This section describes a search among 13 crystals of space group Pm-3m that contain oxygen for a lattice parameter a of 5.0456 Å, with a tolerance of 0.0400 Å. Calculations are performed with SCAN in VASP, one candidate at a time. Before the search, the mean atomic mass of each candidate is already available, as shown in the following table.

| candidate | mean atomic mass (u) |
|---|---|
| Ca3SnO | 51.0 |
| Ca3ZnO | 40.3 |
| Ba3ZnO | 98.7 |
| Sr3SiO | 61.4 |
| TaO | 98.5 |
| Cr3GaO | 48.3 |
| Ca3SiO | 32.9 |
| Sr3ZnO | 68.8 |
| Sr3PbO4 | 66.8 |
| NbO | 54.5 |
| Mg3SiO | 23.4 |
| Mg3ZnO4 | 25.3 |
| SrPb3O4 | 96.7 |

Earlier results for crystals of space group Pm-3m that contain oxygen show that those with a higher mean atomic mass mostly have a larger lattice parameter a. This is used to guide the choice of candidates.

1. The calculation of Mg3ZnO4 is carried out first and gives 4.2085 Å.
2. A higher mean atomic mass is sought in the next candidate because the last result lies below the target. This leads to Sr3ZnO, with 68.8 u, which gives 5.1466 Å.
3. Drawing a straight line through the last two points, the target should sit near a mean atomic mass of 64.1 u. Sr3SiO is nearest among those left, with 61.4 u, and comes out at 5.0324 Å.

The target is thereby met within the tolerance, and this crystal is taken as the one looked for.